**Search over strain along [010] under uniaxial stress for a chosen minimum direct gap of HfSiSnO6 (P2)**

The aim was to find the strain along [010] under uniaxial stress at which the minimum direct gap of HfSiSnO6 (P2) reached 5.343 eV, within 0.004 eV. This was determined by calculations with HSE06@PBE in GPAW. Before these calculations, all structures had been relaxed using LDA. Only the settings -3, -1.5, 0, +1.5 and +3 % were open to calculation.

At 0 %, the starting point, the result was 5.369 eV. The value lay above the target. Since a single run gave no direction, a second was made at +3 %, giving 5.305 eV.

A linear estimate from the last two runs gave about +1.2 %, and the calculation was therefore made at +1.5 %, the nearest setting, yielding 5.340 eV. The result lay within the tolerance around the target of 5.343 eV, so no further run was made.